Adjusting the pressure to reach a target lattice parameter c in WMoSeS3 (P3m1)

At which pressure does the lattice parameter c of WMoSeS3 (P3m1) reach 12.02 Å? We allow a tolerance of 0.02 Å and find the answer with PBE+D3(BJ) calculations in VASP. We cannot choose any setting we like here. The only ones we can run are 0, 1, 2 and 3 GPa.

As a starting point we choose 3 GPa, and the calculation gives 11.91 Å. At this point the result is too low. Here a basic fact helps us: pressure usually shortens the lattice parameters. Following it, we choose 2 GPa for the next run and obtain 12.01 Å. We have reached 12.02 Å within the tolerance, and the search ends here.